Question: which of 12 films with (100) faces that contain oxygen has an electron affinity of 5.401 eV, within 0.100 eV? The electron affinity is calculated with PBEsol in VASP 6.6.1, one candidate at a time.

Earlier calculations give the mean nearest-neighbour distance of each candidate:

| candidate | crystal structure | film | mean nearest-neighbour distance (Å) |
|---|---|---|---|
| RbO(100) | Immm | 6.2 Å | 2.132 |
| ZrO2(100) | P4_2/nmc | 7.2 Å | 2.012 |
| MgCuO2(100) | Pmn2_1 | 6.6 Å | 1.837 |
| LaNbSi2O8(100) | I-4m2 | 3.4 Å | 1.727 |
| RuPbO4(100) | P-42_1m | 4.7 Å | 1.876 |
| AlGaO3(100) | – | 12 Å, Al at the surface | 1.844 |
| LaScO3(100) | Pnma | 5.8 Å | 2.072 |
| LaCuSO(100) | P4/nmm | 7.9 Å | 2.253 |
| CaLi2GeO4(100) | I-42m | 10.3 Å | 1.873 |
| MgTaNbO6(100) | P-42_1m | 9.5 Å | 1.911 |
| Sr2HfSnO6(100) | I4/m | 5.7 Å | 2.078 |
| MgCu2O3(100) | Pmmn | 8.0 Å | 1.885 |

The choice is guided by earlier results for films with (100) faces that contain oxygen: a larger mean nearest-neighbour distance has mostly come with a smaller electron affinity. The first candidate, RuPbO4(100), gives 5.183 eV. To go up, the next choice is AlGaO3(100), whose mean nearest-neighbour distance of 1.844 Å is smaller. It gives 3.714 eV. AlGaO3(100) breaks the rule of thumb and moves away from the target. Since mean nearest-neighbour distance is not all that counts, the search goes on. To go up, the next choice is LaNbSi2O8(100), whose mean nearest-neighbour distance of 1.727 Å is smaller. It gives 5.396 eV. This crystal is the one the search was looking for.